The band gap of Cs2SnI3Cl3 (Fmm2) depends on the share of Cl replaced by Br. We look for the setting that gives 0.85 eV, within 0.01 eV. Each run uses PBE in VASP. We restrict the search to the settings we can compute, which are 0, 33.3, 66.7 and 100 %.

Run one uses 100 % and yields 0.58 eV. With the first run placed at the extreme end of the range and its result too low, the search could only move in one direction. 33.3 % was therefore tried next, giving 0.74 eV. The direction is right, the step too short. At 0 % the result is 0.85 eV. This meets the target of 0.85 eV. The search ends.